Search for the strain along [0001] under uniaxial stress that gives Ti2AlC (P6_3/mmc) a target density

The question is at which strain along [0001] under uniaxial stress the density of Ti2AlC (P6_3/mmc) reaches 4.016 g/cm³, within 0.005 g/cm³. Calculations with SevenNet-l3i5 in SevenNet answer it. Runs are possible only at the following settings: -2, -1, 0, +1 and +2 %.

Run 1: 0 %. Result: 3.998 g/cm³.
Status: the value is too low. Known relation: stretching a crystal usually lowers its density. Next setting: -1 %. Result: 4.019 g/cm³.
The target of 4.016 g/cm³ is met within the tolerance. The search stops here.